Task: find the strain along [111] under uniaxial stress that gives BeS (zinc blende) a volume per atom of 14.38 Å³, within 0.03 Å³. The answer comes from MS2 calculations done in VASP. Only -3, -1.5, 0, +1.5 and +3 % are possible as settings for the runs.

The first run, at 0 %, gives 14.21 Å³. The current result is too low, and stretching a crystal usually gives it more volume. The search therefore continues with +1.5 %, which gives 14.36 Å³. That meets the target within the tolerance, so the search finishes with two runs.